The target is a density of 7.4 g/cm³, with a tolerance of 0.2 g/cm³. There are 8 crystals of four elements to choose from. We calculate them one at a time, with r2SCAN+rVV10 in VASP.

Before starting, look at the mean atomic mass. The table gives it for all candidates.

| candidate | structure | mean atomic mass (u) |
|---|---|---|
| LaMgNO | P4/mmm | 48.31 |
| RbMgBO3 | P6_3/mmc | 28.10 |
| YAlIn2N4 | P2/m | 50.19 |
| YSc4InN6 | Cm | 38.97 |
| ReMoTe2S2 | P3m1 | 100.25 |
| PtSnSe2S2 | P2/m | 89.31 |
| Cs2CaH2Cl2 | P4/mmm | 54.12 |
| WMoTe2Se2 | P3m1 | 115.49 |

Earlier work on crystals of four elements gives us a hint. If the mean atomic mass is higher, the density is mostly higher as well. We follow this hint when choosing.

1. Let us begin with RbMgBO3. Its density is 4.1 g/cm³.
2. This falls short of the target. Next we look for a higher mean atomic mass. We take PtSnSe2S2, whose mean atomic mass is 89.31 u. It yields 6.5 g/cm³.
3. By a straight line through the last two points, the target lies near 112.26 u in mean atomic mass. WMoTe2Se2 (115.49 u) is nearest and gives 8.3 g/cm³.
4. A straight line through the last two results puts the target at a mean atomic mass of about 102.40 u. Of the remaining candidates, ReMoTe2S2 comes nearest (100.25 u), and it gives 7.9 g/cm³.

This search ends without finding the wanted crystal. The results so far narrow the mean atomic mass down to a range. The search rule narrows it in the same way. That range runs from 89.31 u to 100.25 u. No untried candidate has a mean atomic mass inside it. The closest we came was ReMoTe2S2, at 7.9 g/cm³.